## MgSnO2 (P4mm): adjusting the pressure to reach a given volume per atom

The task is to find the pressure at which MgSnO2 (P4mm) has a volume per atom of 15.549 Å³, to within 0.200 Å³, using calculations with LDA in VASP 6.6.1. Keep in mind that runs are available only at 0, 2, 4, 6 and 8 GPa, so the answer has to be one of these values.

We begin with a run at 8 GPa, which gives 13.650 Å³. Our current result is too low, and we know that pressure lowers the volume per atom. This tells us which side of the range to search, and the next run, with 6 GPa, gives 14.101 Å³. If we draw a straight line through the two most recent results, it meets the target near -0.4 GPa. We therefore run at 0 GPa, the closest setting we can use, and get 16.741 Å³. A straight line through the last two runs reaches the target at about 2.7 GPa. The nearest available setting is 2 GPa, and it gives 15.441 Å³. This meets the target of 15.549 Å³ within the tolerance, and the search is complete.